The target here is a mean nearest-neighbour distance of 2.231 Å for Si3Ge3SnC (Pmm2), accepted within 0.001 Å. Runs at different values of the biaxial strain in the (001) plane are calculated with GFN1-xTB in tblite until one meets it. Calculations are possible at -3.6, -2.4, -1.2 and 0 %. Settings in between these values are not covered.

At 0 %, the first calculation gives 2.248 Å. Because stretching a crystal usually moves its atoms apart, and the value so far is too high, the workflow moves to −1.2 %. This run gives 2.240 Å.

The last two results define a straight line that reaches the target at about −2.6 %. Since the closest setting available is −2.4 %, the next run uses it and gives 2.231 Å. With 2.231 Å at −2.4 %, the target is met, and the search ends after three runs.